Target: lattice parameter a of 3.2473 Å for Ti2WMoSi4 (Pmm2), within 0.0070 Å. Setting to vary: share of Si replaced by Sb. Calculations with r2SCAN in VASP 6.6.1. We can compute at 0, 6.25, 12.5 and 25 % and at no other settings.

Started at 12.5 %. Result: 3.1686 Å. Too low. One run does not show which way to go. Second run at 6.25 %: 3.1514 Å.

Wrong direction. Next: 25 %, on the other side. It gives 3.2476 Å. This meets the target of 3.2473 Å. Done after three runs.

Full list of runs, in sequence:

```
share replaced (%)   a (Å)
12.5                3.1686
6.25                3.1514
25                  3.2476
```